### Finding the biaxial strain in the (001) plane that gives FeOF (Pmn2_1) its target mean nearest-neighbour distance

This memo tracks a search: for FeOF (Pmn2_1), what biaxial strain in the (001) plane brings the mean nearest-neighbour distance to 1.9067 Å within 0.0010 Å? Each run uses PBEsol in GPAW 26.7.0. For this study, runs are limited to -3.6, -2.4, -1.2 and 0 %, with nothing in between.

Our first run is at 0 %. It comes out at 1.9152 Å. So far the result is too high. We know that stretching a crystal usually moves its atoms apart, so that points to -2.4 % as the next setting. It gives 1.9034 Å.

From the last two runs, a linear estimate lands at about -1.7 %. The closest setting we can use is -1.2 %. Result: 1.9088 Å. Bottom line: no available setting meets the tolerance. The results for neighbours -2.4 % and -1.2 % sit on either side of 1.9067 Å. The nearer one is -1.2 %, at 1.9088 Å, and a straight-line fit between the two reaches the target at about -1.7 %.